The aim is to find the pressure at which AlBP2 (C2/m) has a lattice parameter a of 10.767 Å, within 0.005 Å. Method: optB88-vdW in CP2K 2026.2. Calculations can be done at 0, 2, 4 and 8 GPa and at no other setting.

A run at 0 GPa yields 10.781 Å. The current value is too high. It is known that pressure usually shortens the lattice parameters. This points to 4 GPa, and the run there gives 10.720 Å. The results at 0 GPa and 4 GPa bracket the target. At 2 GPa, between the two, the result is 10.757 Å. Between 0 GPa and 2 GPa the result crosses 10.767 Å, yet neither setting lands within the tolerance. No setting in between is available. The nearest result is 10.757 Å, from 2 GPa. Interpolating linearly gives about 1.2 GPa.